Here it is shown how the pressure can be found at which the minimum direct gap of LaAlO3 (R-3c) equals 3.85 eV to within 0.01 eV. Each run is a calculation with PBE+D3 in SIESTA 5.4.2. The choice of settings is limited, since a run can be set up only at 0, 3, 6 and 12 GPa.

First, the calculation is run at 12 GPa, giving 3.78 eV. The search was started at an extreme setting, and the result came out too low. Only one direction is left open. With 3 GPa, the next run yields 3.88 eV. A linear estimate from the last two runs puts the target at about 5.7 GPa. Since the nearest setting that can be used is 6 GPa, the next run is made there. It gives 3.85 eV. The target is therefore met within the tolerance, and the search ends here after three runs.